Which of the crystals that contain indium has the wanted band gap

Among 12 crystals that contain indium, which one has a band gap of 2.99 eV (within 0.10 eV)? We compute candidates singly with PBE0@PBE in GPAW. The structures come from a prior relaxation with PBEsol. The table below lists the known mean atomic mass of each candidate.

```
candidate	structure	mean atomic mass (u)
Na3YIn2S6	C2/m	48.3
Al3InO6	C2/m	29.2
LaIn2BiO6	P-3m1	67.4
In2AgF3	P-3m1	65.8
GaInO3	R3c	46.5
MgGa2In2CdO8	Pm	45.3
Ga3InTl2P6	P-4m2	76.5
LiInO2	R-3m	38.4
YGaIn2N4	P3m1	55.5
Ba2InSbSe5	Cmc2_1	100.7
AlIn2N3	P6_3mc	49.8
GaIn3O6	R3	51.0
```

Among crystals that contain indium, a higher mean atomic mass mostly goes with a smaller band gap, according to earlier results. This guides our choice of candidates. The search begins with YGaIn2N4 and obtains 1.89 eV. We need a lower mean atomic mass and take LiInO2, with 38.4 u. It returns 4.60 eV. A linear estimate from the last two results suggests a mean atomic mass of roughly 48.6 u. The closest remaining candidate is Na3YIn2S6 (48.3 u), which yields 3.83 eV. We need a higher mean atomic mass and take GaIn3O6, with 51.0 u. It returns 3.64 eV. The search uses four runs in total. Its results and its guiding rule narrow the mean atomic mass down to the range between 51.0 u and 55.5 u. The list of untried candidates contains nothing in that range, so we end the search with GaIn3O6 as the closest case, at 3.64 eV.